Target: a minimum direct gap of 3.92 eV, within 0.10 eV. The candidates are 12 crystals that contain tin. Their minimum direct gap is calculated one by one with LAK in VASP 6.6.1.

The table below shows the mean nearest-neighbour distance for each candidate. These values come from earlier calculations.

| candidate | mean nearest-neighbour distance (Å) |
|---|---|
| K2WSnO6 (Fm-3m) | 2.125 |
| BaSnB2O6 (R-3) | 1.584 |
| CaSnB2O6 (R-3) | 1.549 |
| Cs4SnPb3Br12 (Im-3m) | 3.214 |
| SiGeSn2 (P-4m2) | 2.665 |
| ZrSnPb2O6 (I4mm) | 2.162 |
| MgSnB2O6 (R-3) | 1.524 |
| GeSnO4 (Pnc2) | 1.909 |
| HfPdSn (half-Heusler) | 2.776 |
| GeSnO3 (cubic perovskite) | 2.194 |
| SrSnB2O6 (R-3) | 1.566 |
| Hf3SnO8 (C222) | 2.056 |

Earlier results for crystals that contain tin show a trend. Those with a larger mean nearest-neighbour distance mostly have a smaller minimum direct gap. This guides the choice. The rule applies only to crystals that contain tin.

The first candidate is SiGeSn2. Its minimum direct gap comes out at 0.27 eV.

The result is below the target. So a crystal with a smaller mean nearest-neighbour distance comes next: CaSnB2O6, at 1.549 Å. It yields 5.18 eV.

A straight line through the last two results puts the target at a mean nearest-neighbour distance of about 1.835 Å. Of the remaining candidates, GeSnO4 comes nearest, at 1.909 Å. It gives 2.27 eV.

A linear estimate from the last two results points to a mean nearest-neighbour distance near 1.705 Å. The closest candidate left is BaSnB2O6, with 1.584 Å. Its result is 4.87 eV.

The search ends without a match. The results so far and the search rule put the wanted mean nearest-neighbour distance between 1.584 Å and 1.909 Å. No untried candidate falls in that range. The closest result came from BaSnB2O6, at 4.87 eV. The search took four runs.